At which pressure does the lattice parameter a of BP (wurtzite) reach 3.173 Å, within 0.003 Å? This is determined by calculations with WC in SIESTA. Calculations can be carried out at 0, 2.5, 5, 7.5 and 10 GPa and at no other settings.

At 0 GPa, 3.205 Å is obtained. Because pressure usually shortens the lattice parameters, and the value obtained so far is too high, the search was moved to 5 GPa. This run gave 3.174 Å. The value is within the tolerance, and the search was stopped here, after two runs.